For TlAuSe2 (I-4m2), the biaxial strain in the (001) plane giving an in-plane stress of 0.11 GPa, with a tolerance of 0.02 GPa, was searched for. The calculations were carried out at the optB88-vdW level using CP2K 2026.2. Calculations can be performed only at the following settings: -1, -0.5, +0.5 and +1 %.

The first run, at −0.5 %, gave −0.09 GPa. So far the result is too low. It is known that more stretching needs more tensile stress. Accordingly, +0.5 % is chosen as the next setting, and 0.10 GPa is obtained. The tolerance is met, and the search is concluded with two runs in total.